### Finding the pressure at which AlN (wurtzite) reaches a given minimum direct gap

We want to find the pressure that brings the minimum direct gap of AlN (wurtzite) to 4.13 eV, with a tolerance of 0.01 eV, using PBE calculations in Quantum ESPRESSO. Only the settings 0, 1.5, 3, 4.5 and 6 GPa are open to calculation, so the search proceeds over this list alone.

Our first run is made at 0 GPa, and it gives 4.01 eV.

The value from the first run, made at an extreme setting, is too low. Because no setting lies further out on that side, the search must turn toward the others, and the next run, with 3 GPa, gives 4.13 eV. So 3 GPa is the answer, with a value of 4.13 eV, reached after two runs.